At which biaxial strain in the (11-20) plane does the density of Sr6Li2SbAsO12 (R-3) reach 5.06 g/cm³, within 0.01 g/cm³? Calculations with r2SCAN in the unnamed code answer this. The choice of setting is limited to -1.6, -0.8, 0, +0.8 and +1.6 %.

First run: 0 %. Result: 5.17 g/cm³. The current value is too high. Physics tells us that stretching a crystal usually lowers its density. This points to +0.8 %, which gives 5.11 g/cm³. Draw a straight line through the last two results. It meets the target near +1.47 %. So the next run is at +1.6 %, which gives 5.06 g/cm³. This meets the target 5.06 g/cm³. No further runs are needed.